Tuning the density of GeSn (I-4m2) by strain along [110] under uniaxial stress

We searched for the strain along [110] under uniaxial stress that brings the density of GeSn (I-4m2) to 7.056 g/cm³ within 0.006 g/cm³, calculating each setting with PBEsol in GPAW. Calculations are available only at 0, +1.2, +2.4 and +3.6 %, so the answer is limited to these settings.

The first run, at +3.6 %, gives 6.940 g/cm³. The value so far is too low, and since stretching a crystal usually lowers its density, the next run moved to +1.2 %, which gave 7.015 g/cm³. A straight line through the last two runs reaches the target at about -0.1 %. The nearest available setting is 0 %, which gives 7.059 g/cm³. The result falls within the tolerance, so no further runs are needed. In total the search took three runs.